The mean nearest-neighbour distance of WTeSe (P-6m2) as a function of biaxial strain in the (0001) plane

The search concerns WTeSe (P-6m2) and asks which biaxial strain in the (0001) plane brings its mean nearest-neighbour distance to 2.6218 Å, within 0.0010 Å. The answer is obtained from r2SCAN+D3(BJ) calculations in the unnamed code. Calculations are available only at -1.5, -0.75, 0, +0.75 and +1.5 %.

The search begins at 0 %, where the result is 2.6269 Å. Stretching a crystal usually moves its atoms apart, as is known. As the value so far is too high, the search continues with -1.5 %, which produces 2.6180 Å.

The last two results, joined by a straight line, point to about -0.86 %. The nearest available setting is used, at -0.75 %, and gives 2.6224 Å. The value is thus close enough to the target of 2.6218 Å, and the search concludes.